### Screening crystals that contain scandium for a given density

Which of these 12 crystals that contain scandium has a density of 6.88 g/cm³, within 0.10 g/cm³? To find out, we calculate the density candidate by candidate, with PBE in VASP 6.6.1.

Each candidate comes with a known mean atomic mass, listed here.

| candidate | structure | mean atomic mass (u) |
|---|---|---|
| Sc3Si2 | R-3c | 38.2 |
| ScH3Br2 | P6/mmm | 34.6 |
| ScPtCl4 | P4/mmm | 63.6 |
| ScAl3N4 | Pm | 22.7 |
| ScAlN2 | I4_1/amd | 25.0 |
| SmScO3 | Pnma | 48.7 |
| Sc2BP3 | P4/mmm | 32.3 |
| Sc6H | Cmmm | 38.7 |
| Sc2Pb | P6/mmm | 99.0 |
| ScAl4N | F-43m | 27.8 |
| Lu2Sc3N | P-6m2 | 83.1 |
| Sc3BN2 | P4mm | 28.9 |

In earlier results for crystals that contain scandium, crystals whose mean atomic mass is higher mostly have a density that is higher. This gives us a reasonable order in which to try the candidates.

The calculation for ScH3Br2 comes first and gives 4.03 g/cm³.

That lies below the target, so we look for a higher mean atomic mass. The choice is Lu2Sc3N, whose mean atomic mass is 83.1 u, and the result is 6.27 g/cm³.

From a linear estimate based on the last two runs, the target should lie at a mean atomic mass near 96.3 u. The closest candidate left is Sc2Pb, with 99.0 u. Its result is 6.81 g/cm³.

This crystal is the one we were looking for, so the search ends here.